To find a crystal with a Debye temperature of 428 K (within 10 K) among 13 crystals of four elements, I ran MACE-MPA-0 calculations in MACE 0.3.16, one candidate after another. Here are the mean nearest-neighbour distances of the candidates, as known from previous calculations:

| candidate | structure | mean nearest-neighbour distance (Å) |
|---|---|---|
| MnFeCoNi2 | Pc | 2.4751 |
| Sr3Ta2NbO9 | P-3m1 | 2.1853 |
| Ni2Pd2SiGe3 | Pm | 2.3893 |
| TaNbIn2O8 | P2 | 1.9841 |
| PdPt3Te7Se | P1 | 2.7100 |
| Ba2ZrPbO6 | Fm-3m | 2.3034 |
| In4Sb2AsP | Cm | 2.6758 |
| Hf2GeSnO8 | Cmmm | 1.9987 |
| CoNi3SiGe | P3m1 | 2.3440 |
| YSc2Al2N5 | R3m | 2.1806 |
| Ti4Pt4SiGe3 | P-43m | 2.5708 |
| Ca4SnPbO8 | P2/m | 2.2208 |
| Ti3W3C2N4 | P3m1 | 2.1206 |

Past results for crystals of four elements show the mean nearest-neighbour distance and Debye temperature moving in opposite directions for the most part, with a larger mean nearest-neighbour distance generally meaning a lower Debye temperature. That shaped the order of the search. The search began with Hf2GeSnO8, giving 513 K. With the result too high, I turned to Ti3W3C2N4, which has a larger mean nearest-neighbour distance (2.1206 Å), and obtained 427 K. This crystal fits the target, so no further candidates needed checking.